Screening crystals of three elements for a chosen refractive index at 589 nm with excitons

This part of the report searches 13 crystals of three elements for one with a refractive index at 589 nm with excitons of 1.58, within 0.03, and the refractive index at 589 nm with excitons of each candidate is calculated in turn with G0W0+BSE in VASP. For the structures, I used geometries that had been relaxed earlier with r2SCAN. The table below gives the energy of the first bright exciton for each candidate, taken from earlier calculations.

```json
[
  {"candidate": "TiGeO4", "structure": "F-43m", "first bright exciton (eV)": 5.26},
  {"candidate": "Li2ZrF6", "structure": "P-31m", "first bright exciton (eV)": 8.51},
  {"candidate": "BaCN2", "structure": "R-3m", "first bright exciton (eV)": 4.95},
  {"candidate": "MgTiO3", "structure": "R3c", "first bright exciton (eV)": 5.15},
  {"candidate": "Ti3GeO8", "structure": "P-4m2", "first bright exciton (eV)": 4.82},
  {"candidate": "ZrSiO4", "structure": "I4_1/amd", "first bright exciton (eV)": 6.80},
  {"candidate": "PNO", "structure": "Cc", "first bright exciton (eV)": 6.85},
  {"candidate": "LiTaO3", "structure": "R3c", "first bright exciton (eV)": 5.17},
  {"candidate": "ScAl3N4", "structure": "P3m1", "first bright exciton (eV)": 3.98},
  {"candidate": "BaWO4", "structure": "I4_1/a", "first bright exciton (eV)": 5.25},
  {"candidate": "MgV2O6", "structure": "C2/m", "first bright exciton (eV)": 2.94},
  {"candidate": "CaWO4", "structure": "I4_1/a", "first bright exciton (eV)": 4.98},
  {"candidate": "TiZnO3", "structure": "R-3", "first bright exciton (eV)": 4.88}
]
```

For crystals of three elements, earlier results indicate that a higher energy of the first bright exciton usually goes together with a lower refractive index at 589 nm with excitons. This helped in deciding which candidate to try.

Starting with ZrSiO4, the refractive index at 589 nm with excitons comes out as 1.99. Since the result is too high, I chose a crystal with a higher energy of the first bright exciton next, namely Li2ZrF6 (8.51 eV), and it gives 1.52. The result is too low, which points to a lower energy of the first bright exciton. The next candidate is therefore PNO, with an energy of the first bright exciton of 6.85 eV, and it gives 1.77. This brings the search to an end without a result. The computed values and the rule behind the search point to an energy of the first bright exciton from 6.85 eV to 8.51 eV for the crystal we want, and the list of untried candidates contains nothing in that window. The closest we came was Li2ZrF6, at 1.52.